### How a crystal with a target bulk modulus is picked out from crystals of space group P-43m that contain phosphorus

Here it is shown how one of 14 crystals of space group P-43m that contain phosphorus can be found with a bulk modulus within 4 GPa of 65 GPa. Each calculation is made with PBEsol in VASP and covers a single candidate.

The volume per atom of each candidate is known from earlier calculations and is listed in the following table.

| candidate | volume per atom (Å³) |
|---|---|
| B4Sb3P | 16.1 |
| NaSrIn3P4 | 27.2 |
| B4AsP3 | 12.0 |
| GaB3P4 | 13.5 |
| Al4Sb3P | 26.9 |
| Li4Zn4As3P | 16.5 |
| B4SbP3 | 13.0 |
| SrLiIn3P4 | 25.8 |
| In4Sb3P | 32.1 |
| Li4Zn4PN3 | 11.0 |
| Al4PN3 | 12.6 |
| In4As3P | 27.5 |
| AlB3P4 | 13.7 |
| Ga4Sb3P | 26.3 |

Earlier results for crystals of space group P-43m that contain phosphorus show that those with a larger volume per atom mostly have a lower bulk modulus. This is used to guide the choice of the next candidate.

1. The first candidate is In4Sb3P, for which a bulk modulus of 48 GPa is obtained.
2. The value is too low. The next candidate is therefore NaSrIn3P4, whose volume per atom of 27.2 Å³ is smaller, and 49 GPa is found for it.
3. A smaller volume per atom should bring the value up, so SrLiIn3P4 is chosen, with 25.8 Å³. Its result is 53 GPa.
4. The result lies below the target. For this reason Li4Zn4As3P is taken next, as its volume per atom is smaller (16.5 Å³). A value of 63 GPa is obtained.

With this crystal the target is reached, so no further candidates need to be calculated.